Screening crystals that contain copper for a required formation energy

The task is to find which of 9 crystals that contain copper has a formation energy of −0.84 eV/atom, within 0.02 eV/atom. The formation energy is computed with PBEsol in VASP 6.6.1, one candidate at a time.

For each candidate the mean atomic mass is known in advance. The values are as follows.

| candidate | mean atomic mass (u) |
|---|---|
| NaCu4Se3 (P4/mmm) | 64.26 |
| CuIr (P-1) | 127.88 |
| Hf3Cu (Cu3Au type) | 149.75 |
| In7Cu2Ag2Au (P2) | 111.96 |
| CrCuSO (Pm) | 40.90 |
| Co5Ni2Cu (P3m1) | 59.45 |
| Ti3Co4Cu (R-3m) | 55.36 |
| AlGaCu2Rh2Ru2 (P4mm) | 78.97 |
| Al4Ni5Cu3 (P3m1) | 49.34 |

Among crystals that contain copper, a higher mean atomic mass has mostly gone with a higher formation energy in earlier results, and this guides which candidate to try next. The first candidate is Co5Ni2Cu, and its formation energy comes out at 0.02 eV/atom. Too high. We move to a crystal with a lower mean atomic mass, namely CrCuSO (40.90 u), which gives −0.83 eV/atom. Done after two runs: CrCuSO comes out at −0.83 eV/atom, within tolerance.